In this example we search 10 films that contain oxygen for one with an ionisation energy of 7.84 eV, within 0.10 eV. Each candidate's ionisation energy is calculated in turn with HSEsol in VASP. Note for beginners: the structures were not relaxed with the same method. That step was done beforehand with PBE.

Earlier calculations provide the following values of the band gap for the candidates.

```
candidate,crystal structure,film,band gap (eV)
SnO2(110),–,"7 Å, Sn at the surface",2.90
SiGeO4(001),P2_1/c,4.7 Å,5.99
HfO2(001),rutile,8.1 Å,4.62
NaLaO2(110),I4_1/amd,5.1 Å,2.30
Sr3Mn2O5(001),–,"13 Å, Mn at the surface",1.97
InCuO2(11-20),P6_3/mmc,8.4 Å,1.43
CaV2O6(010),C2/m,7.3 Å,4.41
CdPdO2(110),Pmna,5.3 Å,2.10
SiO2(110),C222_1,13.2 Å,3.13
MgHf2O5(010),Cmcm,10.3 Å,5.05
```

Earlier results for films that contain oxygen show that those with a larger band gap mostly have a higher ionisation energy. We use this to guide our choice.

We begin with CdPdO2(110), which gives an ionisation energy of 6.22 eV. The result is below the target, so the next candidate should have a larger band gap. We choose SiO2(110), with 3.13 eV, and get 7.68 eV. That falls short of the target, so we choose a candidate with a larger band gap, namely CaV2O6(010) at 4.41 eV. The calculation gives 8.42 eV. Let us take stock after three runs. The results and the rule we followed both point to band gap between 3.13 eV and 4.41 eV for the crystal we are looking for. Unfortunately, no untried candidate lies in that window, and so we stop. For the record, SiO2(110) came closest, with 7.68 eV.